Matching a target formation energy across crystals that contain tin

Which of 9 crystals that contain tin reaches a formation energy of −1.54 eV/atom, within 0.10 eV/atom? We answer this with PBEsol in Quantum ESPRESSO 7.5, calculating one candidate at a time. The table below shows the volume per atom of each candidate, as found in earlier calculations.

```
candidate    structure  volume per atom (Å³)
La2Zn6Ge2Sn       Amm2                19.488
Si5Sn2C           Cmm2                20.191
Ti4Zn3SnO12       Im-3                10.383
Ti2SiSnO8         Pmmm                10.264
Au8Sn           I4/mmm                17.585
Si2GeSnO8           Pm                 9.250
Zn2GeSnO6           R3                10.427
Ba3TiSn2O9       P-3m1                13.553
In2CdSnO6        P-6m2                13.674
```

This trend holds for crystals that contain tin in earlier results: as the volume per atom gets larger, the formation energy mostly gets higher. It guides which candidate comes next. First, we calculate Au8Sn and obtain −0.02 eV/atom. The result exceeds the target. We pick Zn2GeSnO6, with a smaller volume per atom of 10.427 Å³, and obtain −1.60 eV/atom. This is the crystal the search looks for, so the search stops.